The task is to find which of 13 crystals that contain tantalum has a band gap of 2.010 eV, within 0.100 eV. The band gap is calculated for one candidate at a time, with PW91 in GPAW. Before these calculations, the structures had been relaxed with PBE. The mean atomic mass of every candidate is already known. It is listed below.

```json
[
  {"candidate": "Li2TaPO6", "structure": "R3", "mean atomic mass (u)": 32.18},
  {"candidate": "Li2TaNbO6", "structure": "P4/m", "mean atomic mass (u)": 38.37},
  {"candidate": "TaNbN2", "structure": "Pm", "mean atomic mass (u)": 75.47},
  {"candidate": "TaNiIr2Si4", "structure": "Pm", "mean atomic mass (u)": 92.05},
  {"candidate": "TaNbV2O10", "structure": "Pm", "mean atomic mass (u)": 38.27},
  {"candidate": "TiTaSiC3", "structure": "C222_1", "mean atomic mass (u)": 48.82},
  {"candidate": "Li2TaSbO6", "structure": "R3", "mean atomic mass (u)": 41.26},
  {"candidate": "Sr2TaBiO6", "structure": "I4/m", "mean atomic mass (u)": 66.12},
  {"candidate": "Ta2AlCu", "structure": "Pmmm", "mean atomic mass (u)": 113.11},
  {"candidate": "HfTaNb2Si4", "structure": "Pmmm", "mean atomic mass (u)": 82.20},
  {"candidate": "NaLiTa2O6", "structure": "Cmmm", "mean atomic mass (u)": 48.78},
  {"candidate": "HfTaNbC3", "structure": "I4mm", "mean atomic mass (u)": 81.40},
  {"candidate": "ScHf2TaO8", "structure": "I-4", "mean atomic mass (u)": 59.24}
]
```

The candidates are crystals that contain tantalum. For such crystals that contain tantalum, earlier results link a higher mean atomic mass with a smaller band gap in most cases. The choice relies on this link.

The opening candidate is HfTaNb2Si4, with a result of 0.000 eV.

That is too low. The next candidate has a lower mean atomic mass. It is TiTaSiC3, with a mean atomic mass of 48.82 u. It gives 0.000 eV.

The result is below the target. So a crystal with a lower mean atomic mass comes next: Li2TaPO6, at 32.18 u. It yields 3.558 eV.

The last two results suggest, on a straight line, a mean atomic mass of about 39.42 u. The nearest candidate still open is Li2TaNbO6 (38.37 u). Its result is 2.029 eV.

The match is found. The search ends here, after four runs.